## Going through crystals that contain potassium for one with the wanted mean nearest-neighbour distance

Goal: find which of 12 crystals that contain potassium has a mean nearest-neighbour distance of 3.15 Å, within 0.04 Å. We calculate the mean nearest-neighbour distance one candidate at a time with PET-MAD-S 1.6 in UPET. Here is the mean atomic mass for every candidate, known before the search:

```
candidate           structure  mean atomic mass (u)
K2ZnCl2F2              I4/mmm                    36
KSr2AsI2                P-6m2                    91
RbK2BiI6                Fm-3m                   113
K4Ag2BiSb                Amm2                    88
K2TaAgS4                 Fddd                    62
KTlAs2F12                 P-1                    39
K2Na2Pb2PN3              Fmm2                    61
K2VAgS4                  Fddd                    46
K2SnBr6                P4/mnc                    75
KPdF3        cubic perovskite                    41
K9Te3HF2                P-3m1                    52
CsKMg2F6                Fm-3m                    33
```

The choice is guided by earlier results for crystals that contain potassium, where a higher mean atomic mass mostly came with a larger mean nearest-neighbour distance. Starting with K2Na2Pb2PN3: 2.47 Å. That falls short. Trying a higher mean atomic mass with KSr2AsI2 (91 u) gives 3.31 Å. The linear estimate points to a mean atomic mass of about 85 u. Closest among the rest is K4Ag2BiSb, with 88 u. Result: 3.16 Å. That matches 3.15 Å within the tolerance, so this is our crystal.